In this exercise, the effective electron mass of 13 crystals that contain tin is calculated one candidate at a time, using PBE in GPAW, until one comes within 0.020 mₑ of 0.356 mₑ. The geometries come from an earlier relaxation with PBEsol. The following table gives the band gap for each candidate, as found in earlier calculations.

| candidate | structure | band gap (eV) |
|---|---|---|
| Mg4SiSnO8 | P3m1 | 3.0 |
| SnTeO4 | Pnma | 1.5 |
| Si3SnC4 | Amm2 | 0.9 |
| SnF2 | P2_12_12_1 | 3.2 |
| ZnCd3Sn2O8 | Pm | 0.6 |
| GeSnPb2S6 | Amm2 | 1.2 |
| ZnSnO3 | C2/m | 0.7 |
| Si3SnO8 | Immm | 3.3 |
| SiGeSn2N4 | Pmc2_1 | 0.6 |
| Si5SnC6 | R3 | 2.4 |
| CaCu2SnSe4 | I-42m | 0.4 |
| SnSiO4 | P321 | 2.3 |
| GeSnS4 | I-4 | 2.1 |

To guide the choice, we rely on earlier results for crystals that contain tin: where the band gap is larger, the effective electron mass is mostly larger as well.

For SnF2, the first candidate, the calculated effective electron mass is 0.662 mₑ. Too high. A smaller band gap should help, so GeSnS4 is next, with a band gap of 2.1 eV. It gives 0.369 mₑ. That matches the target of 0.356 mₑ within the tolerance, and the search is complete after two runs.